Among 11 crystals that contain arsenic, I searched for one with an effective hole mass of 0.22 mₑ, to within 0.04 mₑ, calculating candidates one by one with PBE in VASP. From earlier calculations I already have the minimum direct gap for every candidate, listed below.

```
candidate	minimum direct gap (eV)
AlAs (wurtzite)	1.681
Al2GaSb2As (Imm2)	0.423
Li4AsH (I4_1/a)	1.413
GaAl3As4 (Pm)	1.049
Al4GaIn2As7 (Imm2)	0.556
Al3Ga2As5 (R3m)	0.861
NbTl6AsSe8 (P-43m)	1.156
Al3AsP2 (Imm2)	1.598
Ga4As3P (P3m1)	0.424
Al4GaAs5 (I-4)	1.442
Li3AsO4 (Pmn2_1)	4.286
```

For crystals that contain arsenic, earlier results suggest that the effective hole mass is mostly larger when the minimum direct gap is larger. I pick the next candidate with this in mind.

Starting with Li3AsO4, I obtain an effective hole mass of 2.99 mₑ. That is too high, so I take a crystal with a smaller minimum direct gap: Al3Ga2As5, with 0.861 eV. It gives 0.15 mₑ. Going by a straight line through the last two results, the target lies near a minimum direct gap of 0.945 eV. The closest remaining candidate is GaAl3As4, at 1.049 eV, which gives 0.21 mₑ. That matches the target of 0.22 mₑ, so the search ends here after three runs.